# Screening crystals of space group Im-3m for a target density

Among 9 crystals of space group Im-3m, I look for one with a density of 3.97 g/cm³, within 0.20 g/cm³, calculating one candidate at a time with PBE in VASP.

Each candidate's mean atomic mass, already known beforehand, is in the table below.

```
candidate	mean atomic mass (u)
Cs4Au	146
Si3S2	30
Al3Ru	46
In4Ru	112
TiIn4	101
Al4Pt	61
TiH4	10
WS3	70
Y4I	97
```

I let earlier results for crystals of space group Im-3m guide the choice. In those, the density is mostly higher where the mean atomic mass is higher.

Al4Pt goes first, at 5.12 g/cm³. That is too high, so I take a crystal with a lower mean atomic mass next: Si3S2, whose mean atomic mass is 30 u. It gives 1.39 g/cm³. A straight line through the last two results puts the target at a mean atomic mass of about 51 u. Of the crystals left, Al3Ru comes nearest (46 u), and it gives 4.28 g/cm³. After three runs, the search ends without a match. The results so far and the rule behind the search point to a crystal with a mean atomic mass between 30 u and 46 u, but none of the untried candidates lies in that range. The closest value comes from Al3Ru, at 4.28 g/cm³.